**Finding the biaxial strain in the (001) plane at which AlGaInP3 (Imm2) reaches a given minimum direct gap**

At what biaxial strain in the (001) plane does the minimum direct gap of AlGaInP3 (Imm2) reach 1.259 eV, within 0.010 eV? To be settled by LDA calculations in GPAW. These calculations use geometries relaxed earlier with PBE. Only -1.5, 0, +1.5 and +3 % can be run, and nothing else is available.

Starting at 0 % gives 1.191 eV. The value is too low, but a single run gives no direction. Tried +3 % next and got 0.994 eV.

Drawing a straight line through the last two points puts the target near -1.0 %. The closest setting on offer is -1.5 %. Result: 1.254 eV. Inside the tolerance, so search finished. Total: three runs.